Which of 13 crystals of 5 elements has a band gap of 3.0 eV, within 0.2 eV? We calculated the band gap with PBE0@PBE in GPAW, one candidate at a time. All structures used here were relaxed beforehand with r2SCAN. The candidates and their previously known mean atomic mass are as follows.

```
candidate       structure  mean atomic mass (u)
Ba2SrSn4PbO12      I4/mmm                 61.82
LaLuTaNbO8             P2                 59.64
Al3Ga2InAs2P4          Cm                 50.75
BaSrZrSnO6          F-43m                 53.09
Al2Ga2InSb4As          C2                 87.02
ZrSi2Ge4SnO16          Cm                 33.86
Cs2Y2Hg2Se5S         Amm2                105.98
Al2GaInSbAs3           Cm                 73.13
BaSrZrSnO6            I-4                 53.09
KSrZrNbO6           F-43m                 40.68
Al3Ga2In3As2P6         P1                 56.28
Cs2SnI4BrCl          I4mm                111.94
BaSr2Hf4PbO12      I4/mmm                 71.29
```

For crystals of 5 elements, earlier results indicate that the band gap is mostly smaller where the mean atomic mass is higher. The search made use of this relation.

We began with Ba2SrSn4PbO12, for which the band gap is 3.6 eV. The value lies above the target. The next candidate, BaSr2Hf4PbO12, has a higher mean atomic mass of 71.29 u and gives 5.8 eV. The value for BaSr2Hf4PbO12 departs further from the target, against the expected trend, so the mean atomic mass evidently does not determine the outcome alone. As the result exceeds the target, we turned to a crystal with a higher mean atomic mass, namely Cs2Y2Hg2Se5S (105.98 u), which yields 3.1 eV. This crystal thus satisfies the target of 3.0 eV within the tolerance and is the one sought.